Problem: at which strain along [100] under uniaxial stress does the uniaxial stress of MnFeNiPt (Pmmm) reach 2.3 GPa, within 0.4 GPa? Calculations with PBE in VASP 6.6.1 answer this. At settings other than -3, -1.5, +1.5 and +3 %, no runs are possible.

The first run, at +3 %, gives 4.4 GPa.

Next step: +1.5 %, chosen because the value is too high and more stretching needs more tensile stress. This run gives 2.1 GPa. The search therefore ends here, after two runs, with a result close enough to 2.3 GPa.